To identify which of 12 crystals that contain mercury has a bulk modulus of 58.84 GPa within 1.00 GPa, we compute the bulk modulus of individual candidates sequentially with LDA in CP2K. Earlier calculations provide the mean nearest-neighbour distance for every candidate, as summarised in the following table.

| candidate | mean nearest-neighbour distance (Å) |
|---|---|
| Cd4HgS5 (Imm2) | 2.512 |
| Hg2TeS (R3m) | 2.591 |
| Hg3PbSe4 (P-43m) | 2.676 |
| Hg4Te3S (P-43m) | 2.655 |
| CdHg3Te4 (P-43m) | 2.799 |
| CdHgTeS (Pmm2) | 2.607 |
| Hg3NF3 (Pm-3m) | 2.370 |
| Al2HgTe4 (P-42m) | 2.655 |
| HgPb3Te3S (Pmm2) | 2.830 |
| HgSe (wurtzite) | 2.633 |
| Ag2HgSnSe4 (I-42m) | 2.570 |
| CdHg2Te2S (P3m1) | 2.656 |

For crystals that contain mercury, prior data suggest that the mean nearest-neighbour distance and the bulk modulus move in opposite directions: a larger mean nearest-neighbour distance mostly coincides with a lower bulk modulus. This relation is used to guide the search.

We begin with Hg3NF3, for which the bulk modulus comes out as 113.53 GPa. The value lies above the target. The next candidate, Hg3PbSe4, has a larger mean nearest-neighbour distance of 2.676 Å and gives 50.60 GPa. The linear estimate based on the preceding two results gives a mean nearest-neighbour distance of roughly 2.636 Å. We therefore calculate HgSe (2.633 Å), the closest remaining candidate, and obtain 56.59 GPa. A linear estimate from the two most recent results suggests a mean nearest-neighbour distance of approximately 2.617 Å. The nearest remaining candidate is CdHgTeS, with 2.607 Å, which yields 53.87 GPa. For CdHgTeS, the value departed from the target against expectation, so the mean nearest-neighbour distance alone does not determine the outcome. The search proceeds nonetheless. With the result too low, Ag2HgSnSe4 is selected for its smaller mean nearest-neighbour distance (2.570 Å). Its calculated value is 59.24 GPa. With this result, the desired crystal has been found after five runs in total.